At which strain along a shortest lattice vector under uniaxial stress does the band gap of Mo2Se3S (single layer) reach 1.456 eV, within 0.009 eV? I answer this question with calculations using PBEsol in FLEUR. The crystal structures used here had previously been relaxed with PBE. Calculations are available only at the following settings: 0, +1, +2 and +4 %.

The run at 0 %, with which I began, gives 1.495 eV. I began at one end of the range of settings, and the result there was too high. All remaining candidates lie on the opposite side, so the second run uses +1 %. It gives 1.459 eV. This meets the target of 1.456 eV within the tolerance, which concludes the search.